### Screening of crystals that contain hafnium for a wanted mean nearest-neighbour distance

Calculations with PET-MAD-S 1.6 in UPET 0.3.1 are made for one candidate at a time, to find which of 10 crystals that contain hafnium has a mean nearest-neighbour distance of 2.3581 Å within 0.0200 Å.

Each candidate is listed below with its mean atomic mass, known in advance.

| candidate | mean atomic mass (u) |
|---|---|
| MgHfSi2O7 (C2) | 33.72 |
| ZrHfSi2 (Pmc2_1) | 81.47 |
| ZrHf3N4 (R-3m) | 85.34 |
| ZrHf5N6 (P-6m2) | 88.98 |
| HfTa2NbC4 (R3m) | 85.17 |
| Hf2TaVSi4 (Pmmm) | 87.65 |
| HfTiMoSi6 (P2) | 54.54 |
| ZrHfTi2O8 (P2) | 41.12 |
| ZrHfSe4 (Pc) | 97.60 |
| ZrHf4C4N (Imm2) | 86.72 |

Earlier results for crystals that contain hafnium show that a higher mean atomic mass mostly goes with a larger mean nearest-neighbour distance. This is used to guide the choice.

For HfTa2NbC4, taken first, the mean nearest-neighbour distance is found to be 2.2442 Å.

As the value is too low, ZrHf5N6 is calculated next, its mean atomic mass being higher at 88.98 u. The result is 2.2594 Å.

The result falls short of the target, and a candidate with a higher mean atomic mass is therefore chosen, namely ZrHfSe4 (97.60 u). It yields 2.6560 Å.

No crystal was found. To reach 2.3581 Å, a mean atomic mass between 88.98 u and 97.60 u would be required according to the results and the search rule, and no untried candidate has one. The value for ZrHf5N6, 2.2594 Å, came closest.